### Target minimum optical phonon frequency for NaAgO (half-Heusler) and the biaxial strain in the (001) plane that yields it

Target: a minimum optical phonon frequency of 130.78 cm⁻¹ for NaAgO (half-Heusler), within 2.00 cm⁻¹. The biaxial strain in the (001) plane is varied. Runs use PBEsol in SIESTA. Runs are available only at -2, -1, 0, +1 and +2 %.

Run 1 at 0 % gives 141.81 cm⁻¹. The value is above the target. With one run the direction is not known, so the second run is at -1 %. Result: 143.49 cm⁻¹. That step went the wrong way. The next run is at +1 % instead. It gives 131.81 cm⁻¹. This meets the target of 130.78 cm⁻¹. No further runs.